The aim is to find the biaxial strain in the (001) plane at which the mean nearest-neighbour distance of BaTiO3 (Amm2) reaches 2.056 Å, within 0.001 Å. This is determined by a series of PBE calculations in CP2K 2026.2. Calculations are available only at the following settings: -2.4, -1.6, -0.8 and 0 %.

The first run, at 0 %, gives 2.068 Å. The result up to this point is too high. Given that stretching a crystal usually moves its atoms apart, the setting -0.8 % is examined next. It gives 2.066 Å. The previous step went the right way without going far enough. A run at -1.6 %, beyond it, yields 2.062 Å. A linear estimate from the last two runs places the target near -2.80 %. The closest setting available is -2.4 %, which yields 2.056 Å. This value satisfies the tolerance, and the search therefore ends.